# Setting the mean nearest-neighbour distance of Y2Sc3AlN6 (C2/m) by means of pressure

Runs with PBE in the unnamed plane-wave code are used to find the pressure at which Y2Sc3AlN6 (C2/m) reaches a mean nearest-neighbour distance of 2.2019 Å. A deviation of up to 0.0020 Å is accepted. Calculations are available only at 0, 5, 10 and 15 GPa.

The starting point is 0 GPa. There the value is 2.2204 Å. A result that is too high calls for a change of setting. The change is chosen because pressure usually brings the atoms closer together. 10 GPa is taken next. It yields 2.1860 Å.

A linear estimate gives about 5.4 GPa. The run is made at 5 GPa, as close as the settings allow. The result is 2.2025 Å. This is within the tolerance. The search ends here.